The search covers 10 crystals that contain niobium for a longitudinal speed of sound of 7.19 km/s ± 0.07 km/s. Each candidate is calculated separately with HSE06 in the unnamed code. Earlier calculations provide the following mean nearest-neighbour distances for the candidates.

| candidate | structure | mean nearest-neighbour distance (Å) |
|---|---|---|
| NbWMo2 | F-43m | 2.750 |
| NbRuMo2 | F-43m | 2.715 |
| Nb6CN2 | P-31m | 2.155 |
| Nb2CoSi2 | Immm | 2.390 |
| TiNbMo2 | F-43m | 2.749 |
| NbGe2 | I4/mmm | 2.759 |
| NbMoSi | P-62m | 2.551 |
| TaNbN | P4/nmm | 2.224 |
| NbAl5Co4 | P4/mmm | 2.475 |
| HfNb3CN3 | Pm-3m | 2.217 |

Earlier results for crystals that contain niobium show that those with a larger mean nearest-neighbour distance mostly have a lower longitudinal speed of sound. This guides the choice of the next candidate. The first candidate is HfNb3CN3, with a longitudinal speed of sound of 7.54 km/s. The result is above target. Next is Nb2CoSi2, with a larger mean nearest-neighbour distance of 2.390 Å, giving 7.66 km/s. Nb2CoSi2 does not follow the rule of thumb. Its result moved away from the target, so mean nearest-neighbour distance alone does not decide. NbMoSi follows, chosen for its larger mean nearest-neighbour distance of 2.551 Å. Result: 7.23 km/s. With this result inside the tolerance, this crystal is the answer. The search ends.